### Finding the strain along [110] under uniaxial stress at which SrRuO3 (I4/mcm) reaches a chosen density

For SrRuO3 (I4/mcm), the question is what strain along [110] under uniaxial stress gives a density of 6.26 g/cm³, within 0.01 g/cm³. Runs at different settings were calculated in VASP with PBE. No settings other than 0, +1, +2 and +3 % can be used in the calculations.

The value at 0 %, the first setting tried, is 6.32 g/cm³. Because stretching a crystal usually lowers its density, and the value at this point is too high, it makes sense to move to +2 %. This run gave 6.26 g/cm³. This is within the tolerance of the target, so the search ends here.